This memo records a search among 10 crystals of two elements for a minimum optical phonon frequency of 89 cm⁻¹ within 5 cm⁻¹, calculating one candidate at a time with PBE in VASP.

For each candidate, volume per atom is already available from earlier calculations:

| candidate | volume per atom (Å³) |
|---|---|
| Ti2O (CdI2 type) | 12.3 |
| HgSe (wurtzite) | 30.9 |
| NbV (Cmmm) | 15.9 |
| NaCd2 (cubic Laves) | 25.7 |
| SnSb7 (R3m) | 31.6 |
| VO2 (I4_1/amd) | 11.0 |
| SiGe5 (P3m1) | 23.2 |
| Al2O3 (Pnnm) | 13.8 |
| AgSn3 (Cu3Au type) | 25.5 |
| GePb (P-3m1) | 30.7 |

Among crystals of two elements, volume per atom and minimum optical phonon frequency mostly move in opposite directions in earlier results: a larger volume per atom goes with a lower minimum optical phonon frequency. The search uses this.

1. Candidate 1: GePb. Result: 14 cm⁻¹.
2. The result is below the target, so the next candidate has a smaller volume per atom: NbV, at 15.9 Å³. It gives 142 cm⁻¹.
3. By a linear estimate from the last two results, the target lies at a volume per atom near 22.0 Å³. SiGe5, at 23.2 Å³, is the closest remaining candidate and gives 54 cm⁻¹.

Search closed without a match. The results so far and the search rule place the wanted crystal at a volume per atom between 15.9 Å³ and 23.2 Å³. None of the untried candidates falls in that interval. Closest result: SiGe5, at 54 cm⁻¹.